### The biaxial strain in the (100) plane required for a set volume per atom in Ni3PdSi3Ge (Pm)

We seek the biaxial strain in the (100) plane at which Ni3PdSi3Ge (Pm) has a volume per atom of 12.611 Å³, to within 0.010 Å³. The volume per atom is calculated with PBEsol using VASP 6.6.1. Consider only -2.25, -1.5, -0.75 and 0 %, since runs at any other setting are not possible here.

The first run, at 0 %, gives 12.862 Å³.

With the value too high, the next setting is chosen on the side indicated by the fact that stretching a crystal usually gives it more volume. This is −0.75 %, and the result is 12.757 Å³.

A linear estimate based on the last two runs gives about −1.79 %. At −1.5 %, the nearest available setting, the result is 12.672 Å³.

From the last two runs, a linear estimate gives −2.04 %. The run at the nearest setting, −2.25 %, yields 12.616 Å³.

This lies within the tolerance, and the search ends.